AlAs (zinc blende): setting the mean nearest-neighbour distance by strain along [001] under uniaxial stress

The task is to find the strain along [001] under uniaxial stress at which the mean nearest-neighbour distance of AlAs (zinc blende) reaches 2.4908 Å, within 0.0007 Å. We answer this with PBE calculations in Quantum ESPRESSO 7.5. The available settings are -2.4, -1.2, 0, +1.2 and +2.4 %. Nothing in between can be computed.

The first setting is 0 %, which gives 2.4828 Å. A value that is too low has to be corrected, and because stretching a crystal usually moves its atoms apart, the correction means going to +1.2 %. That run gives 2.4866 Å. Drawing a straight line through the last two results, the target lies near +2.5 %. The nearest available setting, +2.4 %, gives 2.4907 Å. That falls within the tolerance, so the search is finished.